**Biaxial strain in the (001) plane as a control on the in-plane stress of ZnGa2CdCu2S6 (P1)**

For ZnGa2CdCu2S6 (P1), the question is which biaxial strain in the (001) plane yields an in-plane stress of -3.6 GPa within 0.4 GPa. Calculations with HSE06, carried out in the unnamed code, provide the answer. It should be kept in mind that the calculations were restricted to -2.4, -1.2, +1.2 and +2.4 %.

The first run, at +1.2 %, gives 1.7 GPa. The current value is too high, and the physics offers a clear guide here: more stretching needs more tensile stress. Following this, the search turns to -1.2 %, where the value is -1.8 GPa. The last two runs, joined by a straight line, point to roughly -2.4 %. At -2.4 %, the closest setting available, the value is -3.7 GPa. With the result now inside the tolerance, the search ends. It required three runs in all.